# Matching a required bulk modulus within a set of crystals that contain aluminium

Using UPET at the PET-MAD-S 1.6 level, I search 10 crystals that contain aluminium for a bulk modulus of 141.3 GPa, with a tolerance of 5.0 GPa, calculating one candidate at a time. For each candidate, earlier calculations provide the mean nearest-neighbour distance, which I list below.

| candidate | structure | mean nearest-neighbour distance (Å) |
|---|---|---|
| YAlN2 | P3m1 | 1.98 |
| Al5GaSb5As | Pmm2 | 2.61 |
| Sc2AlInN4 | R3m | 2.19 |
| Al2Ga3BiN6 | P3m1 | 1.95 |
| AlCd | R-3m | 2.97 |
| Al3GaInSb5 | Imm2 | 2.69 |
| AlIn2Sb3 | I-4m2 | 2.76 |
| Mg3Al4 | C2/m | 2.89 |
| Al5GaP6 | P31m | 2.37 |
| Al5Cu | P-3m1 | 2.69 |

For crystals that contain aluminium, earlier results indicate that the bulk modulus is mostly lower where the mean nearest-neighbour distance is larger. This guides my choice.

1. The first candidate is Al5GaSb5As, for which I obtain 52.9 GPa.
2. Since the value is too low, the next candidate should have a smaller mean nearest-neighbour distance. I take YAlN2 (1.98 Å), which yields 138.0 GPa.

This crystal matches the target of 141.3 GPa within the tolerance, so it is the one I was looking for. The search took two runs.